### Dependence of the volume per atom of La2AlGa3Ni2 (Amm2) on biaxial strain in the (010) plane

Calculations with PBE, carried out in CP2K, are used to find the biaxial strain in the (010) plane that brings the volume per atom of La2AlGa3Ni2 (Amm2) to 19.554 Å³, within 0.090 Å³. Runs exist for -3, -1.5, 0, +1.5 and +3 % only.

At 0 %, the starting point, the result is 20.396 Å³. The value so far is too high. Since stretching a crystal usually gives it more volume, the next setting is -3 %, on the side this points to. It gives 19.526 Å³. With 19.526 Å³ at -3 %, the 19.554 Å³ target is reached after two runs.